The question for YAuO2 (P6_3/mmc) is at which strain along [11-20] under uniaxial stress its transverse strain reaches -0.7 %, within 0.1 %. We are answering it with SCAN calculations in VASP. For now, the set of settings we can run is limited to -3, -1.5, +1.5 and +3 %.

First up is the run at -3 %, which gives 0.7 %. So far the result is too high. Since a crystal that is stretched in one direction usually shrinks across it, we moved to +1.5 % next, and that gave -0.4 %.

A straight line through the last two runs reaches the target at about +2.7 %. The nearest setting we can use is +3 %, which gives -0.7 %. We are now within the tolerance of the target, so no further runs are needed. In total the search took three runs.

All runs from this round are collected below, oldest first.

| strain (%) | transverse strain (%) |
|---|---|
| -3 | 0.7 |
| 1.5 | -0.4 |
| 3 | -0.7 |